### Which of the crystals of three elements has the wanted effective electron mass?

To find which of 8 crystals of three elements has an effective electron mass of 0.048 mₑ within 0.010 mₑ, we run MS2 calculations in GPAW, one candidate at a time. The structures used here come from a prior relaxation with r2SCAN. For reference, the following table lists the minimum direct gap of each candidate, taken from earlier calculations.

```
candidate,structure,minimum direct gap (eV)
LiGaSe2,I-42d,2.69
CaHfO3,cubic perovskite,4.34
RbClO3,R3m,5.76
SiCO4,P321,6.58
Al5GaN6,P4/mmm,3.60
CaSnO3,cubic perovskite,3.16
AlIn2As3,Pm,0.67
Li2HgI4,I-4,2.53
```

Earlier results for crystals of three elements show that those with a larger minimum direct gap mostly have a larger effective electron mass, which helps guide the choice here.

We begin with Al5GaN6, whose effective electron mass comes out as 0.514 mₑ. That is too high, so we turn to a crystal with a smaller minimum direct gap: AlIn2As3, whose minimum direct gap is 0.67 eV. It gives 0.054 mₑ. That settles it: this is the crystal the search set out to find.